This search looks for the strain along [100] under uniaxial stress that gives W5Mo (Cmmm) a mean nearest-neighbour distance of 2.747 Å, allowing 0.001 Å. All runs are done in the unnamed plane-wave code with PBE. The available settings are restricted to -3, -2, -1 and 0 %.

The first run, at -1 %, gives 2.743 Å. The current value is too low. Since stretching a crystal usually moves its atoms apart, the next run moves to 0 %, which gives 2.747 Å. The value is within the tolerance. The search ends.